Locating the biaxial strain in the (100) plane that gives PdSn (Pnma) a chosen strain normal to the plane

Target: a strain normal to the plane of 2.523 % for PdSn (Pnma), within 0.300 %. The setting varied is biaxial strain in the (100) plane, and each run uses r2SCAN in VASP. Runs can be performed only at -2, -1, +1 and +2 %.

A first run at -1 % yields 1.312 %.

Current value: too low. As a crystal that is stretched in a plane usually gets thinner across it, the search turns to -2 %, which returns 2.592 %. That meets the target of 2.523 % within the tolerance, and the search stops after two runs.